The strain along [0001] under uniaxial stress at which the volume per atom of MgZnO2 (R-3m) reaches 9.47 Å³, within 0.01 Å³, is determined from calculations with PBEsol in SIESTA. Runs are possible at -2.25, -1.5, -0.75 and 0 % only, and no other settings were considered.

The first calculation, at 0 %, gives 9.58 Å³. It is known that stretching a crystal usually gives it more volume. With the value so far too high, -1.5 % was therefore calculated next, giving 9.51 Å³. The last two runs define a straight line that meets the target near -2.36 %. The closest setting that can be used is -2.25 %, which gives 9.47 Å³. This result meets the target within the tolerance. The search was accordingly concluded, three runs having been made in all.